Finding the thickness of a film with (11-20) faces that gives CoRh (WC type) a chosen mean nearest-neighbour distance

For CoRh (WC type), we want to find the thickness of a film with (11-20) faces at which the mean nearest-neighbour distance comes to 2.5095 Å, within 0.0010 Å. We answer this with calculations using PET-OMat-S in UPET. Before we look for an answer, keep in mind that calculations can only be run at a fixed set of settings, namely 5.2, 6.5, 7.9 and 9.2 Å.

To start, we run the calculation at 5.2 Å. It gives 2.4927 Å.

With 7.9 Å, the next run gives 2.5096 Å. We chose this setting because the first run, made at one end of the range, gave a value that was too low, which leaves only the settings on one side.

Because this is within the tolerance, the search is finished after two runs.